This search seeks the share of S replaced by Se for which MgZn2CdS4 (P3m1) has a mean nearest-neighbour distance of 2.3904 Å, with a tolerance of 0.0060 Å. Each run is a PBEsol calculation performed in VASP. Calculations are available only at the following settings: 0, 33.3, 66.7, 91.7 and 100 %.

The first run, at 0 %, gives 2.3633 Å. The first run used the extreme setting, and the value it gave is too low. Only settings on one side of the range remain, so 66.7 % is tried next. It gives 2.4146 Å. The last two results, joined by a straight line, point to about 35.2 %. Calculation at the nearest available setting, 33.3 %, returns 2.3897 Å. The result lies within the tolerance, so the search is concluded.